### Which of the crystals that contain niobium has the wanted transverse speed of sound

Among 10 crystals that contain niobium, I looked for one with a transverse speed of sound of 3.81 km/s, within 0.08 km/s. I calculated the transverse speed of sound with SevenNet-0 in SevenNet 0.13.0, one candidate at a time. Earlier calculations give the volume per atom for all candidates. I list them below.

| candidate | structure | volume per atom (Å³) |
|---|---|---|
| TiNb2C3 | P-3m1 | 11.04 |
| Hf2NbWC4 | C2/m | 11.67 |
| HfTi2Nb2N5 | R3m | 10.62 |
| NbCrO4 | Cmcm | 13.34 |
| NbCuO3 | R-3c | 11.46 |
| Y2TaNbO8 | C2 | 12.71 |
| Nb3Bi | Pm-3n | 19.66 |
| NbSi7C8 | Cm | 10.92 |
| Ta3NbCr2C6 | P3 | 11.35 |
| Nb2CN | P4/mmm | 11.19 |

For crystals that contain niobium, the earlier data suggest a pattern: the volume per atom and the transverse speed of sound mostly move in opposite directions. So when I needed a lower transverse speed of sound, I looked at candidates with a larger volume per atom.

For the first candidate, TiNb2C3, I obtained 4.41 km/s.

The value lies above the target, so I went on to Y2TaNbO8, whose volume per atom is larger (12.71 Å³). It gave 3.05 km/s.

From a linear estimate through the last two results, the target lies near a volume per atom of 11.78 Å³. The closest remaining candidate is Hf2NbWC4, at 11.67 Å³. It gave 3.03 km/s.

With Hf2NbWC4 the value moved away from the target, which the rule of thumb did not predict. The volume per atom is not the whole story, and I continued. Since the result was too low, the next candidate needed a smaller volume per atom. I chose Nb2CN, with 11.19 Å³, and got 3.86 km/s.

That matches the target of 3.81 km/s within the tolerance, which makes this crystal the one sought. The search took four runs.